## A screen of films that contain lead for a chosen minimum direct gap

To find a crystal among 13 films that contain lead with a minimum direct gap of 1.93 eV to within 0.04 eV, sequential r2SCAN calculations were carried out in VASP 6.6.1. Earlier calculations had provided the mean nearest-neighbour distance for every candidate, as summarised in the following table.

```
candidate          crystal structure    film  mean nearest-neighbour distance (Å)
Pb4Te2SeS(010)                  C2/m   4.4 Å                               2.8403
PbSe(110)                  rock salt   8.6 Å                               2.8639
CdPbSeS(10-10)                P6_3mc   7.1 Å                               2.6396
Pb4TeSe2S(001)                  C2/m  21.3 Å                               2.9147
Pb2SeS(110)                   P4/mmm  12.0 Å                               2.7715
HgPbS2(11-20)                    R3m   8.2 Å                               2.5543
CdPbTeS(11-20)                   R3m   8.4 Å                               2.6552
SnPb4Se3S2(11-20)               R-3m   8.5 Å                               2.7579
PbClF(11-20)                P6_3/mmc   6.4 Å                               2.5243
MgPb3S4(10-10)                  R-3m   3.5 Å                               2.5602
CdPbSe2(10-10)                P6_3mc   3.7 Å                               2.6556
CdPb4Te4S(11-20)                 R3m   4.4 Å                               2.8869
Pb5SeS4(100)                    C2/m  18.5 Å                               2.8336
```

The selection relied on a trend observed earlier for films that contain lead: where the mean nearest-neighbour distance was larger, the minimum direct gap was mostly smaller.

The first candidate was CdPb4Te4S(11-20), with a calculated minimum direct gap of 1.60 eV. As the result was too low, Pb5SeS4(100) followed, with a smaller mean nearest-neighbour distance of 2.8336 Å. It gave 0.88 eV. With Pb5SeS4(100), the result moved in the wrong direction, which indicated that the mean nearest-neighbour distance was not all that counted. Further candidates were calculated. To raise the result, we selected CdPbTeS(11-20), whose mean nearest-neighbour distance of 2.6552 Å was smaller, and obtained 1.94 eV. The search among crystals ended here, as this candidate matched the target within the tolerance.